## Setting the share of Fe replaced by Cr to obtain a given distance to the site's neighbours for FeB (Cmcm)

Calculations with PET-OMat-S in UPET locate the share of Fe replaced by Cr at which the distance to the site's neighbours of FeB (Cmcm) comes to 2.1573 Å, accepting a deviation of 0.0003 Å. We compute this quantity only at 0, 8.33, 12.5 and 25 %.

The first run, at 0 %, gives 2.1397 Å.

Because the first run sits at an extreme setting and its value falls short of the target, every remaining candidate lies on one side. The next run uses 12.5 % and yields 2.1578 Å.

We place the next run at 8.33 %, between 0 % and 12.5 %, whose results bracket the target, and obtain 2.1571 Å.

This run satisfies the tolerance and completes the search.